**Locating the share of Al replaced by B at which AlP (zinc blende) attains a given volume per atom**

A series of PBEsol calculations in Quantum ESPRESSO was undertaken to establish the share of Al replaced by B at which the volume per atom of AlP (zinc blende) lies within 0.4 Å³ of 15.5 Å³. Runs are possible at 0, 25, 50, 75 and 100 % and at no other settings.

The initial run was made at 25 % and produced 18.0 Å³. To determine the direction of change, given that the value is too high, a second run was made at 50 %. It produced 15.7 Å³. The result is within the tolerance, so no further runs are required.